The question is which of 12 crystals of space group Amm2 has a density of 8.6 g/cm³, within 0.3 g/cm³. I calculated the density with PBE in VASP, one candidate at a time.

For each candidate, the mean atomic mass is already available:

\begin{tabular}{lr}
\hline
candidate & mean atomic mass (u) \\
\hline
Si2Pb3C3 & 89.23 \\
AlGa3AsN3 & 44.14 \\
Ba2ScTaO6 & 59.66 \\
HfTiFe2H2 & 56.68 \\
MnFe3Ni2B6 & 33.73 \\
Sc3Hf3FeTe2 & 109.04 \\
ZrHfSn2Pb4O12 & 76.40 \\
Al2Ga2PN3 & 33.30 \\
MnFeNiPdPt4 & 132.03 \\
LaYRe4Si2C2 & 105.28 \\
MgZn3SeS3 & 49.45 \\
Sr2Zr2Se5O & 76.85 \\
\hline
\end{tabular}

The earlier results for crystals of space group Amm2 point to a trend: a higher mean atomic mass mostly goes along with a higher density. That's what guides the choice here. First up: Al2Ga2PN3, with a density of 4.1 g/cm³. Since the result is below the target, I picked a crystal with a higher mean atomic mass, Sr2Zr2Se5O with 76.85 u, and got 4.7 g/cm³. That's below the target. Next is Sc3Hf3FeTe2, whose mean atomic mass is higher at 109.04 u, and it gives 8.5 g/cm³. This crystal fits 8.6 g/cm³, which means the search is over after three runs.